**Screening films with (111) faces by electron affinity**

Which of these 13 films with (111) faces reaches an electron affinity of 2.79 eV, within 0.10 eV? We find out by running PBE in GPAW 26.7.0 on one candidate after another. Earlier calculations give us the mean nearest-neighbour distance of every candidate, listed below.

\begin{tabular}{lrrr}
\hline
candidate & crystal structure & film & mean nearest-neighbour distance (Å) \\
\hline
PbF2(111) & fluorite & 6.9 Å & 2.44 \\
Si4F(111) & – & 13 Å, H-capped, F at the surface & 2.07 \\
K2Te(111) & antifluorite & 14.3 Å & 3.54 \\
Mg2Ge(111) & antifluorite & 14.8 Å & 2.75 \\
Si4Br(111) & – & 13 Å, H-capped, Br at the surface & 2.31 \\
BaCl2(111) & fluorite & 12.8 Å & 3.19 \\
Na2Li4Te3(111) & – & 11 Å, Na at the surface & 2.85 \\
BaF2(111) & fluorite & 10.9 Å & 2.69 \\
SrF2(111) & fluorite & 10.1 Å & 2.52 \\
Rb2Se(111) & antifluorite & 13.8 Å & 3.51 \\
Ca2Mg4Sn3(111) & – & 12 Å, Ca at the surface & 2.97 \\
Si4Cl(111) & – & 13 Å, H-capped, Cl at the surface & 2.25 \\
Cs2TeCl6(111) & Fm-3m & 12.5 Å & 2.82 \\
\hline
\end{tabular}

The choice is guided by earlier results for films with (111) faces, in which those with a larger mean nearest-neighbour distance mostly have a smaller electron affinity.

1. We begin with Si4F(111), which gives 5.78 eV.
2. Above the target, so we choose Ca2Mg4Sn3(111), whose mean nearest-neighbour distance of 2.97 Å is larger, and obtain 1.89 eV.
3. A straight line through the last two results puts the target at a mean nearest-neighbour distance of about 2.76 Å. Of those left, Mg2Ge(111) comes nearest (2.75 Å), and it gives 2.85 eV.

This crystal meets the target, and we stop after three runs.